# Matching a target formation energy within crystals of four elements

Goal: among 10 crystals of four elements, one with a formation energy of 0.4235 eV/atom, within 0.1000 eV/atom. Candidates run one by one with PBE in CP2K.

From earlier calculations, the candidates have the following mean nearest-neighbour distances.

```
candidate    structure  mean nearest-neighbour distance (Å)
K3PSe2S2          Fmm2                               2.5285
ScZrTaV           Pmm2                               2.8719
Sr2VBiO6          I4/m                               2.0929
MgZn2Cd3O6          C2                               2.0719
V2WCN2            P3m1                               2.1049
YAlInN3           I4mm                               2.1041
GaTlAsP            R3m                               2.4838
Sr2TiSnO6         Pmm2                               2.1132
AlGa3Bi2As2         Cm                               2.5716
YZrTaV            Pmm2                               2.8957
```

For crystals of four elements, earlier results link a larger mean nearest-neighbour distance mostly to a higher formation energy, which guides the next choice.

Run 1 is Sr2VBiO6, with formation energy at −2.2510 eV/atom. The result is too low, so YZrTaV follows, its mean nearest-neighbour distance larger at 2.8957 Å. Result 0.4642 eV/atom. This crystal meets the target of 0.4235 eV/atom within tolerance. Search ends.